### Screening of crystals that contain silver for a target elastic constant C11

The question addressed was which of 16 crystals that contain silver attains an elastic constant C11 of 145.6 GPa, within 8.0 GPa. The elastic constant C11 was calculated successively for single candidates, using MACE-MPA-0+D3(BJ) with MACE 0.3.16. Values of mean nearest-neighbour distance from earlier calculations are collected below for all candidates.

| candidate | structure | mean nearest-neighbour distance (Å) |
|---|---|---|
| AgBiPI | R3m | 2.8140 |
| AgBiAsI | R3m | 2.8872 |
| CuAgCl2 | P4/mmm | 2.6541 |
| Al2CuAgSe4 | I-4 | 2.4288 |
| AlAgTe2 | P3m1 | 2.7368 |
| Li7Ag2N3 | R-3m | 2.0306 |
| InAgO2 | R-3m | 2.1360 |
| La2Ag2Ge3O10 | I4/mmm | 2.0022 |
| Ca3Ag3As2P | P-62m | 2.7885 |
| AlGaAg2O4 | R-3m | 2.0076 |
| NaAgCl2 | P4/mmm | 2.7691 |
| AlAgPt3O8 | R3m | 2.0231 |
| Cs3AgO | P6_3/mmc | 3.0379 |
| TaNbAg2O6 | R-3 | 2.0828 |
| InAgPt3O8 | R3m | 2.0665 |
| InAgSe2 | P-4m2 | 2.6255 |

The selection is guided by earlier results for crystals that contain silver, in which a larger mean nearest-neighbour distance mostly went with a lower elastic constant C11.

The search was started with Al2CuAgSe4. Its elastic constant C11 was found to be 81.0 GPa. Since the last result was too low, a candidate with a smaller mean nearest-neighbour distance was taken. For InAgO2 (2.1360 Å), 144.6 GPa was obtained. This crystal is therefore the one that was sought, and the search is ended.